For Al2NiPt (Pmn2_1), which biaxial strain in the (100) plane gives a mean nearest-neighbour distance of 2.4953 Å within 0.0030 Å? Calculations with PBE in CP2K 2026.2 answer this. The run grid is fixed at -3, -2, -1 and 0 %. Points between these settings cannot be run.

Run 1 at -2 % gives 2.4853 Å. The last result was too low. The next step follows because stretching a crystal usually moves its atoms apart. It is -1 %, which gives 2.5021 Å. No setting meets the tolerance. The target 2.4953 Å lies between the results for -2 % and -1 %, two neighbouring settings. Neither is close enough. The nearest is -1 %, with 2.5021 Å. A straight line between the two results reaches the target at about -1.4 %.